At which shear strain between [110] and [001] does the mean nearest-neighbour distance of BaCaTi2O6 (P4/mmm) come to 2.099 Å, within 0.001 Å? Calculations with PBEsol in VASP answer this. The data set covers 0, +2.25, +4.5 and +6.75 % and no intermediate settings.

At +4.5 %, the starting run gives 2.076 Å.

One run cannot show the direction, and this one came out too low. The next run, at +6.75 %, gives 2.070 Å.

The wrong way, then. A run on the opposite side, at 0 %, gives 2.099 Å.

With the target of 2.099 Å met within the tolerance, the search ends.

All runs from the description above are collected here in the order of execution.

| strain (%) | mean nearest-neighbour distance (Å) |
|---|---|
| 4.5 | 2.076 |
| 6.75 | 2.070 |
| 0 | 2.099 |